**Crystals of three elements screened for elastic constant C12**

Among 13 crystals of three elements, one with an elastic constant C12 of 35.4 GPa (tolerance 4.0 GPa) is sought. Each candidate is calculated in turn at the PET-OMat-S level in UPET. Values of volume per atom for each candidate, from earlier calculations, are listed below.

```
candidate          volume per atom (Å³)
YRu3Pb2 (P6/mmm)                 20.711
AgAu2Bi (P-6m2)                  23.739
ErNi4Re (F-43m)                  13.483
SnC5N8 (I-4)                      9.032
AuSnBi (P3m1)                    27.514
CdCu2O3 (P3m1)                   13.216
ThAl8Pd4 (I4/mmm)                16.696
Si3Ge5Sn2 (R3m)                  24.984
InCuAu2 (P4/mmm)                 17.477
B6Sb5P (P3m1)                    17.238
NiIrRu2 (P-6m2)                  13.383
Li2CuPb (F-43m)                  16.795
FeMoGe (P-62m)                   13.683
```

Earlier results for crystals of three elements show that those with a larger volume per atom mostly have a lower elastic constant C12. This guides the choice of candidates.

1. First run: InCuAu2, with an elastic constant C12 of 84.0 GPa.
2. Since the value is above the target, AgAu2Bi is chosen next for its larger volume per atom of 23.739 Å³. It yields 76.7 GPa.
3. The result exceeds the target. The next candidate has a larger volume per atom: AuSnBi (27.514 Å³), which gives 33.3 GPa.

This meets the target of 35.4 GPa, so the search ends with this crystal after three runs.